The target is a maximum atomic spin moment of 2.20 μB for Zr4Cr3N7 (C2/m), within 0.01 μB. We calculate with PBEsol in Quantum ESPRESSO to locate the strain along [100] under uniaxial stress that gives it. Runs are available at -3, -2, -1 and 0 % and at no other setting.

A first calculation at 0 % gives 2.28 μB. With the first run at an end setting already too high, the search continues in the one direction left open. It tries -2 % and obtains 2.20 μB. This is within the tolerance, so the search ends.